Which of 15 films with (11-20) faces has an ionisation energy of 5.24 eV, within 0.08 eV? Candidates are calculated one after another with LAK in VASP 6.6.1. All structures were first relaxed with PBEsol.

Each candidate's band gap, taken from earlier calculations, is shown in the following table.

```
candidate,crystal structure,film,band gap (eV)
Al2Ga3Sb5(11-20),R3m,8.7 Å,0.92
YHSe(11-20),P-6m2,7.6 Å,2.17
Al2PN(11-20),P3m1,6.9 Å,2.19
Cs2BrCl(11-20),R-3m,5.0 Å,4.82
Ge2SnS3(11-20),P3m1,3.8 Å,1.46
Mg2AsCl(11-20),R3m,8.7 Å,1.38
MgTe(11-20),–,"9 Å, Te at the surface",3.46
Rb3Sr3C3S2O7F3(11-20),–,"8 Å, S at the surface",3.48
Li4PCl(11-20),R-3m,10.5 Å,1.64
Cd2SeS(11-20),P3m1,10.5 Å,2.21
Be3Si3SbP5(11-20),–,"11 Å, Sb at the surface",0.58
CdHgTeSe(11-20),–,"9 Å, Se at the surface",1.06
InAlN2(11-20),R3m,8.3 Å,1.29
Pb5TeSe2S2(11-20),R-3m,8.6 Å,1.46
ZrSiC2(11-20),R3m,9.9 Å,1.02
```

Earlier results for films with (11-20) faces show that those with a larger band gap mostly have a higher ionisation energy. This guides the choice among the candidates.

Cs2BrCl(11-20) comes first. Its ionisation energy is 5.87 eV. Too high a value calls for a smaller band gap. The candidate Rb3Sr3C3S2O7F3(11-20), with 3.48 eV, is calculated next and gives 5.57 eV. From a linear estimate the target lies near a band gap of 2.01 eV. Among the candidates left, YHSe(11-20) at 2.17 eV is closest. It returns 5.29 eV. This crystal matches the target of 5.24 eV and is the one that was looked for. The search ends after three runs.